This search looks for the thickness of a film with (001) faces at which the electron affinity of SiO2 (P4_12_12) comes to 4.62 eV, within 0.01 eV. Each run uses PBE in VASP. Only the values 5.3, 7.1, 8.9 and 10.7 Å can be sampled in the calculations.

At 5.3 Å, the first run gives 4.78 eV.

Run one used the outermost setting, and the value came out too high. The remaining settings are all on one side. The search moved to 7.1 Å. This run gave 4.67 eV.

The value moved toward the target but did not reach it. The next run goes further, to 8.9 Å. It gives 4.62 eV.

This value is close enough to the target. The search is complete after three runs.